The goal is the biaxial strain in the (001) plane that brings the density of SiGe5N8 (Pm) to 4.90 g/cm³, within 0.01 g/cm³. We calculate with PET-OMAD-S in UPET. For this question, the data set offers runs at 0, +1, +2 and +3 % and nowhere else.

We start at 0 % and obtain 4.96 g/cm³. The value so far is too high. Since stretching a crystal usually lowers its density, the search moves to +1 %, which gives 4.90 g/cm³. This value falls within the tolerance of the target, so the search ends here after two runs.